The task is to tune the share of Cd replaced by Mg for ZnCdO2 (P3m1) until its Debye temperature is 370.9 K, give or take 10.0 K. Each run is a PBE calculation in the unnamed code. Runs are possible only at 0, 33.3, 66.7 and 100 %.

The first run is at 33.3 %. It gives 339.6 K. This is too low. One run does not show which way to go. So a second run is made at 100 %. It gives 476.0 K. The target lies between the results at 33.3 % and 100 %. So the next run is at 66.7 %, between the two. It gives 403.5 K. We stop here with no setting found. The results for 33.3 % and 66.7 % lie on either side of 370.9 K, and no setting lies between them. Both miss the tolerance. The closest result is 339.6 K, from 33.3 %. The target would be reached at about 50 % on a straight line.